This memo tracks a search on Si2Ge (Cm). The biaxial strain in the (001) plane is varied until the volume per atom is 21.00 Å³ within 0.03 Å³. All runs use PBEsol in GPAW 26.7.0. The run grid is fixed at -0.75, 0, +0.75 and +1.5 %. Points between these settings cannot be run.

Start at −0.75 %. Result: 20.79 Å³.

The last result was too low. The next step follows because stretching a crystal usually gives it more volume. It is 0 %, which gives 20.99 Å³.

The result is close enough to 21.00 Å³. The search ends here, after two runs.